Tuning the in-plane stress of AuPd3 (Cu3Au type) by biaxial strain in the (110) plane

We looked for the biaxial strain in the (110) plane at which the in-plane stress of AuPd3 (Cu3Au type) comes to −4.4 GPa, allowing a tolerance of 0.4 GPa. Each run used EAM in LAMMPS. Calculations are available only at the following settings: -2, -1, +1 and +2 %.

At +2 %, the starting point, the result is 4.3 GPa. The value so far is too high. Since more stretching needs more tensile stress, the next setting to try is +1 %, which gives 2.2 GPa. A straight line through the last two runs reaches the target at about −2.1 %. The nearest available setting is −2 %, which gives −4.5 GPa. The search is finished: the result lies within the tolerance, reached in three runs.